Using SevenNet with SevenNet-0, we calculate the bulk modulus of one candidate at a time until one of the 9 crystals of two elements comes within 5.00 GPa of 205.85 GPa.

From earlier calculations we already know the mean nearest-neighbour distance of every candidate. These values are collected in the following table.

| candidate | structure | mean nearest-neighbour distance (Å) |
|---|---|---|
| Zn3Al | P6_3/mmc | 2.6898 |
| SiC | zinc blende | 1.8959 |
| Ta4N | Pm-3m | 2.3365 |
| NiGe2 | fluorite | 2.4894 |
| Cd4Ag5 | I4/mmm | 2.9316 |
| TiAl12 | Im-3 | 2.7272 |
| LaAl2 | cubic Laves | 3.0449 |
| FeNi3 | Cu3Au type | 2.4994 |
| TiZn3 | Cu3Au type | 2.7771 |

Earlier results for crystals of two elements suggest a trend: a larger mean nearest-neighbour distance usually comes with a lower bulk modulus. The choice of candidates follows this trend.

We start with LaAl2. Its bulk modulus is 65.60 GPa.

Too low. We therefore choose Ta4N, with a smaller mean nearest-neighbour distance of 2.3365 Å, and obtain 195.78 GPa.

That is too low, so we turn to a crystal with a smaller mean nearest-neighbour distance: SiC, with 1.8959 Å. It gives 205.60 GPa.

That is within the tolerance, so this crystal is the one we wanted.